The question is at which pressure the band gap of Te2C (Pbcn) reaches 0.644 eV, within 0.040 eV. Calculations with rev-vdW-DF2 in VASP 6.6.1 answer it. The calculations used structures relaxed earlier with r2SCAN+D3(BJ). Calculations can be performed at 0, 0.5, 1 and 2 GPa and at no other setting.

The search starts at 0 GPa. The result is 0.825 eV. The first run used a setting at one end of the range. Its result was too high. Only settings on one side now remain. The next run uses 1 GPa. It gives 0.457 eV. Drawing a straight line through the last two runs puts the target at about 0.49 GPa. The run is made at 0.5 GPa, as close as possible. It gives 0.622 eV. The target of 0.644 eV is met within the tolerance. The search stops here.